Which of 10 crystals that contain selenium has a band gap of 1.563 eV, within 0.080 eV? I calculate the band gap with RPBE+D3 in VASP 6.6.1, one candidate at a time. Before these calculations, I relaxed the crystal structures with PBE+D3(BJ).

The table below gives the mean atomic mass of each candidate, which is known in advance.

| candidate | structure | mean atomic mass (u) |
|---|---|---|
| SnSeS | C2/m | 76.58 |
| InSe | P-6m2 | 96.90 |
| SnSeS | P3m1 | 76.58 |
| SiSeS | Ima2 | 46.37 |
| AsSe | P-3m1 | 76.95 |
| In6TeSe2S3 | Cm | 89.22 |
| Bi2Sb2Te3Se3 | Cm | 128.12 |
| SiSe2 | Ibam | 62.01 |
| GaTlTeSe | P-6m2 | 120.17 |
| Si2SeS3 | Cm | 38.55 |

Within crystals that contain selenium, the earlier data show that a higher mean atomic mass usually means a smaller band gap. This guides which crystal I look at next. For SnSeS (P3m1), the first crystal I calculate, the result is 0.832 eV. To bring the value up, I go to a crystal with a lower mean atomic mass: SiSe2 (62.01 u). It gives 1.553 eV. So this is the crystal the search was after, and I stop here.